### Adjusting biaxial strain in the (100) plane to reach a target strain normal to the plane in PdPtSiGe (P2_1/m)

Calculations with r2SCAN in VASP are used to find at which biaxial strain in the (100) plane the strain normal to the plane of PdPtSiGe (P2_1/m) equals 0.442 %, within 0.100 %. Calculations are available only at -1, -0.5, +0.5 and +1 %.

A first run at +1 % yields −0.891 %.
The value found up to this point is too low. A crystal that is stretched in a plane usually gets thinner across it, so the search moves to −0.5 %, where the result is 0.502 %.
The result is within the tolerance, and with that the search is complete after two runs.
An interpolation between runs places exactly 0.442 % at about −0.435 %.